### A worked example: setting the volume per atom of AlGaCu2O4 (C2/m) through the biaxial strain in the (001) plane

We wish to determine the biaxial strain in the (001) plane that brings the volume per atom of AlGaCu2O4 (C2/m) to 10.657 Å³, to within 0.010 Å³. The calculations are made in UPET 0.3.1 with PET-OMat-S. The available settings are limited to -1.5, -1, -0.5 and 0 %, and the answer must be sought among these.

Our starting point is 0 %, which gives 10.803 Å³. Our result is too high, and we use what is known to decide the next step. As stretching a crystal usually gives it more volume, the appropriate setting is -0.5 %. With it we obtain 10.731 Å³. Assuming a straight line through the two most recent points, we expect the target at about -1.01 %. The run at -1 %, the nearest available setting, gives 10.660 Å³. The value agrees with the target of 10.657 Å³ within the tolerance, which concludes the search after three runs.